Searching among crystals of space group Pm-3m that contain nitrogen for a prescribed longitudinal speed of sound

Which of 11 crystals of space group Pm-3m that contain nitrogen attains a longitudinal speed of sound of 9.50 km/s, within a tolerance of 0.30 km/s? Candidates are calculated in turn, at the PET-OMAD-S level in UPET 0.3.1.

The table below lists the volume per atom of each candidate, taken from calculations carried out previously.

```
candidate,volume per atom (Å³)
ScAl3N4,9.18
TiAl3N4,8.61
Ti3InN4,10.20
Hf3InN4,11.76
GaCd3N,18.72
Ti3GaN4,9.36
Sc3AlN4,10.55
Sc3TiN4,10.57
ScZr3N4,11.60
HfNb3CN3,10.82
Zn3GaN,14.02
```

Among crystals of space group Pm-3m that contain nitrogen, a larger volume per atom has generally gone together with a lower longitudinal speed of sound in earlier results. The search makes use of this.

The first candidate is Ti3InN4, whose longitudinal speed of sound comes out at 8.22 km/s. To raise the result, a candidate with a smaller volume per atom is needed, and TiAl3N4 (8.61 Å³) is calculated next, giving 11.17 km/s. The two most recent results, taken as lying on a straight line, indicate a volume per atom of approximately 9.51 Å³. Ti3GaN4, with 9.36 Å³, is closest to this and yields 9.64 km/s. This is the crystal that was looked for, and no further candidates need be examined.